# Mean nearest-neighbour distance of crystals of space group Pnnm that contain carbon: search for a set value

Target: a mean nearest-neighbour distance of 1.744 Å within 0.008 Å. Candidates: 8 crystals of space group Pnnm that contain carbon. Calculations: PBEsol, GPAW, one at a time.

Already available for all candidates is the mean atomic mass:

```
candidate,mean atomic mass (u)
Mg2C3,16.9
SnC,65.4
Co2C,43.3
SiC,20.0
Zn2C,47.6
Cu2C,46.4
GeC,42.3
Fe2C,41.2
```

For crystals of space group Pnnm that contain carbon, earlier results indicate that mean atomic mass and mean nearest-neighbour distance mostly rise together: a higher mean atomic mass usually means a larger mean nearest-neighbour distance. The next candidate is picked on this basis.

First candidate: Co2C, with a mean nearest-neighbour distance of 1.884 Å. The result exceeds the target. Next: SiC, whose mean atomic mass is lower (20.0 u). Result: 1.743 Å. The result matches the target 1.744 Å, so this is the crystal looked for. The search stops after two runs.